The question here is which biaxial strain in the (0001) plane gives FeNi4Pt (P3m1) a volume per atom of 11.58 Å³, within 0.02 Å³. It is answered by a series of EAM calculations in LAMMPS 22 Jul 2025. Calculations are available only at the settings -1, -0.5, 0, +0.5 and +1 %.

The first run, at -1 %, gives 11.44 Å³. At this stage the value was too low. It is known that stretching a crystal usually gives it more volume. The search therefore turned to -0.5 %, and the result was 11.52 Å³. A linear estimate from the last two results places the target near -0.12 %. The closest setting that can be used is 0 %, and it yields 11.59 Å³. This is close enough to the target of 11.58 Å³, and the search stops.